Using VASP with PBEsol, runs at several settings were made to find the share of Ag replaced by Ni at which the density of states near the Fermi level of LiAg3 (I4/mmm) is 0.371 states/eV per atom, within 0.005 states/eV per atom. Only the settings 0, 4.17, 6.67 and 16.67 % were available for the runs.

A first run was made at 0 % and gave 0.279 states/eV per atom. A value below the target was obtained in the first run, which used a setting at one end of the range. The search is therefore continued on the one remaining side, with 6.67 %. The result is 0.327 states/eV per atom. According to a straight line through the last two points, the target lies at about 12.8 %. The nearest setting that can be used is 16.67 %, which gives 0.370 states/eV per atom. This meets the target of 0.371 states/eV per atom within the tolerance, which brought the search to an end.